The target is a band gap of 1.20 eV for Hf2SnS6 (single layer), to within 0.02 eV. The setting varied is share of S replaced by O, and each run uses RPBE in GPAW. All structures were first relaxed with PBEsol. Runs exist for 0, 16.7, 50, 83.3 and 100 % only.

At 50 %, the starting point, the result is 1.35 eV. The result exceeds the target. To find the direction, a second run follows at 16.7 % and yields 1.26 eV. The last step went the right way but not far enough, so the next run goes further, to 0 %. It gives 1.17 eV. The search ends without a match. The target of 1.20 eV falls between the results for 0 % and 16.7 %, two neighbouring settings, and neither is within the tolerance. 0 % is closer, with 1.17 eV, and a straight line between the results meets the target at about 6 %.